The task is to determine the pressure that brings the density of Li2S (antifluorite) to 2.077 g/cm³ ± 0.030 g/cm³, by calculations with PBE in VASP. Only the settings 0, 5, 10, 15 and 20 GPa can be computed.

Starting at 0 GPa, the calculation returns 1.637 g/cm³. The current result is too low, and pressure raises the density. This points to 10 GPa as the next setting. The run there gives 1.949 g/cm³. By a linear estimate from the two most recent runs, the target lies at about 14.1 GPa. At 15 GPa, the nearest available setting, the result is 2.067 g/cm³. This is within the tolerance, and the search ends.